## Searching crystals with the rock-salt structure for a wanted Fermi velocity

Target: a Fermi velocity of 4.7 ×10⁵ m/s, within 0.3 ×10⁵ m/s, among 12 crystals with the rock-salt structure. Each candidate is calculated separately with PBE+D3(BJ) in VASP. The table lists the mean nearest-neighbour distance of each candidate, known from previous calculations.

| candidate | mean nearest-neighbour distance (Å) |
|---|---|
| CuO | 2.1027 |
| LuTe | 2.9814 |
| InS | 2.8067 |
| BeTe | 2.6378 |
| GaAs | 2.6587 |
| GaTe | 2.9094 |
| PtTe | 2.7569 |
| InTe | 3.0930 |
| ZnSe | 2.6469 |
| GeC | 2.1728 |
| InSe | 2.9203 |
| CdSe | 2.8302 |

Earlier results for crystals with the rock-salt structure show that those with a larger mean nearest-neighbour distance mostly have a higher Fermi velocity as well. That guides which candidate to try. Candidate 1 is BeTe, with a Fermi velocity of 7.0 ×10⁵ m/s. Too high. Going to a smaller mean nearest-neighbour distance, I picked GeC (2.1728 Å), which gives 6.9 ×10⁵ m/s. That's too high, so next is a crystal with a smaller mean nearest-neighbour distance: CuO, at 2.1027 Å. It gives 4.6 ×10⁵ m/s. This result fits, so this crystal is the answer and the search ends.